Which of the crystals that contain aluminium had the wanted band gap

Among 11 crystals that contain aluminium, one was sought with a band gap of 3.67 eV, within 0.10 eV. The HSE06 calculations, run in VASP, took one candidate at a time. The calculations started from structures that had already been relaxed with PBEsol. Each candidate's mean atomic mass was already available and is listed below.

```
candidate      structure  mean atomic mass (u)
AlH3                R-3c                  7.50
La2ScAlO6          P-6m2                 44.58
Cr4AlCuSe8         F-43m                 66.45
YScAl2N4            P2/m                 30.48
AlIn5N6               Cm                 57.09
AlSb2P3            I-4m2                 60.57
Y2ScAlN4            C2/m                 38.22
Al4In2As3P3         P3m1                 54.60
ScZnAlC2           P-4m2                 32.27
Sc2AlGaN4         P4/mmm                 30.33
Al2GaInSb2As2         Pm                 78.98
```

Earlier results for crystals that contain aluminium showed that those with a higher mean atomic mass mostly had a smaller band gap, and this guided the choice. The calculation for Al2GaInSb2As2, the first candidate, gave 0.81 eV. That was too low, so the next candidate had a lower mean atomic mass: Y2ScAlN4, with 38.22 u. It gave 1.29 eV. The value was too low, pointing to a lower mean atomic mass. The next candidate, AlH3 with 7.50 u, gave 3.65 eV. With that result, the search had found its crystal after three runs.